## Searching films that contain germanium for a chosen ionisation energy

To find which of 10 films that contain germanium reached an ionisation energy of 4.69 eV, within 0.10 eV, candidates were calculated singly with PBE in GPAW. The mean nearest-neighbour distance of the candidates had been calculated before, and the values appear in the table below.

| candidate | crystal structure | film | mean nearest-neighbour distance (Å) |
|---|---|---|---|
| KNaGeF6(110) | F-43m | 11.7 Å | 1.980 |
| Si3GeC2(100) | C2 | 10.2 Å | 1.974 |
| Ge5Se4O6(0001) | – | 10 Å, Se at the surface | 1.943 |
| SrMoGeO6(11-20) | P312 | 7.7 Å | 1.898 |
| Ge4Se5S3(100) | C2 | 10.2 Å | 2.315 |
| GeTe(11-20) | – | 13 Å, Ge at the surface | 2.807 |
| Ge3C(11-20) | R3m | 7.3 Å | 2.107 |
| CdGeAs2(110) | I-42d | 8.6 Å | 2.495 |
| GeO2(001) | P4_12_12 | 11.0 Å | 1.755 |
| BeGeAsP(11-20) | R3m | 7.6 Å | 2.234 |

Earlier results for films that contain germanium showed that those with a larger mean nearest-neighbour distance mostly had a lower ionisation energy, and this guided the choice. The calculation for KNaGeF6(110), the first candidate, gave 8.31 eV. The value was too high, pointing to a larger mean nearest-neighbour distance. The next candidate, GeTe(11-20) with 2.807 Å, gave 4.76 eV. That was close enough to 4.69 eV, so this crystal was the one the search had been looking for. It took two runs.